## Selecting crystals that contain selenium by effective hole mass

Among 12 crystals that contain selenium, the one sought has an effective hole mass of 0.346 mₑ, allowing 0.030 mₑ. Its effective hole mass is obtained candidate by candidate with LDA in CP2K 2026.2. From earlier calculations, the minimum direct gap of every candidate is already known:

\begin{tabular}{lrr}
\hline
candidate & structure & minimum direct gap (eV) \\
\hline
Al4Se3S & Cm & 1.419 \\
Zn5HgSe6 & Pm & 0.566 \\
ZrSnSe2S2 & P3m1 & 1.130 \\
Mo2TeSe3 & Cm & 1.117 \\
Pb4TeSeS2 & P3m1 & 1.057 \\
MgCd2HgSe4 & I-42m & 0.474 \\
CsKMgSe2 & P-4m2 & 1.718 \\
SnPbSeC & R3m & 0.778 \\
In2SeS & P2\_1/m & 1.070 \\
MoSeS & R3m & 1.734 \\
ScSbTe2Se & R3m & 0.895 \\
Y3BiSe2O4 & Amm2 & 1.990 \\
\hline
\end{tabular}

For crystals that contain selenium, earlier results show that the effective hole mass is mostly larger where the minimum direct gap is larger. This rule guides which candidate comes next. The search opens with ScSbTe2Se, whose effective hole mass comes out as 0.223 mₑ. The value is below the target. A candidate with a larger minimum direct gap, In2SeS at 1.070 eV, gives 0.234 mₑ. With the result too low, ZrSnSe2S2 is chosen for its larger minimum direct gap of 1.130 eV. It returns 0.297 mₑ. Since the result falls short of the target, Al4Se3S follows, its minimum direct gap being larger at 1.419 eV. The result is 0.429 mₑ. Search outcome: based on the results so far and the rule that guided the search, the wanted crystal should have a minimum direct gap between 1.130 eV and 1.419 eV. None of the untried candidates falls in that range. The closest result was that of ZrSnSe2S2, at 0.297 mₑ.